Among 13 crystals that contain yttrium, a crystal with a density of 5.375 g/cm³ (tolerance 0.200 g/cm³) was sought. Each candidate was calculated in turn with PBEsol in VASP 6.6.1.

The mean atomic mass of each candidate was already known and is listed below.

\begin{tabular}{lr}
\hline
candidate & mean atomic mass (u) \\
\hline
Ba2YCu3O8 (P4/mmm) & 48.73 \\
YScAl2N4 (Pmm2) & 30.48 \\
Y2AlGa3In2O12 (R3) & 41.78 \\
Y3AlIn2N6 (P31m) & 50.62 \\
YH2F (P4/mmm) & 27.48 \\
Y2ZrNb (Pmm2) & 90.49 \\
YAl6GaN8 (Pm) & 27.04 \\
YAlS3 (R32) & 42.41 \\
Y2AlCu3O6 (C2/m) & 40.95 \\
YBi2 (Cmcm) & 168.96 \\
YAl2InO6 (R3) & 35.37 \\
YScTi2O6 (P-3m1) & 32.56 \\
LuYZrTa (Pmm2) & 134.01 \\
\hline
\end{tabular}

The candidates were ordered using a trend found in earlier results for crystals that contain yttrium: those with a higher mean atomic mass mostly had a higher density.

The first candidate was YScAl2N4, with a density of 4.747 g/cm³.

To bring the value up, a higher mean atomic mass was needed. Y2AlGa3In2O12, at 41.78 u, was calculated and returned 6.099 g/cm³.

Drawing a straight line through the last two points gave a mean atomic mass of about 35.73 u. YAl2InO6, with 35.37 u, was nearest among those left and yielded 5.385 g/cm³.

This crystal fulfilled the target, 5.375 g/cm³, and the search ended after three runs.